**Locating a chosen minimum direct gap among crystals that contain oxygen**

The goal is a crystal with a minimum direct gap of 1.82 eV, within 0.08 eV. The candidates are 8 crystals that contain oxygen. We compute them one after another with N12 in VASP.

The following table lists the formation energy of every candidate from earlier calculations.

| candidate | formation energy (eV/atom) |
|---|---|
| SrO (zinc blende) | −2.468 |
| Zr2TiGeO8 (I-4) | −2.907 |
| ZrO2 (fluorite) | −3.375 |
| Zr2SiGeO8 (I-4) | −2.859 |
| HfTiZn2O6 (R3) | −2.484 |
| AlGaAu2O4 (R-3m) | −1.514 |
| TiZn2GeO6 (R3) | −1.961 |
| Na2O (rutile) | −1.072 |

The choice of candidates follows a trend in earlier results for crystals that contain oxygen. There, a higher formation energy mostly comes with a smaller minimum direct gap.

We start with Zr2TiGeO8, which gives 3.42 eV. This exceeds the target. The next candidate has a higher formation energy. We choose TiZn2GeO6, with −1.961 eV/atom, which yields 2.95 eV. The value lies above the target, so we move to a higher formation energy. Na2O has −1.072 eV/atom and gives 1.09 eV. The last two results define a straight line. It meets the target at a formation energy of roughly −1.421 eV/atom. We take AlGaAu2O4 (−1.514 eV/atom), the nearest candidate left, and obtain 2.14 eV. The search ends without a match. The results so far and the search rule place the wanted crystal at a formation energy between −1.514 eV/atom and −1.072 eV/atom. No untried candidate has a formation energy in that range. The closest result was that of AlGaAu2O4, at 2.14 eV.